Th5Sb3 (P6_3/mcm): setting the lattice parameter c by pressure

Calculations in the unnamed code with r2SCAN+D3(BJ)-ATM are used here. They should find the pressure at which Th5Sb3 (P6_3/mcm) reaches a lattice parameter c of 6.35 Å, within 0.01 Å. For this search, the available settings are 0, 2, 4 and 8 GPa. Values in between cannot be calculated.

We start at 0 GPa. The result is 6.41 Å.

Here the result is too high. It is known that pressure usually shortens the lattice parameters. Following this, we try 4 GPa. It yields 6.30 Å.

The linear estimate from the last two runs is 2.2 GPa. Nearest to that is 2 GPa, which gives 6.35 Å.

That is close enough to 6.35 Å. The search stops after three runs.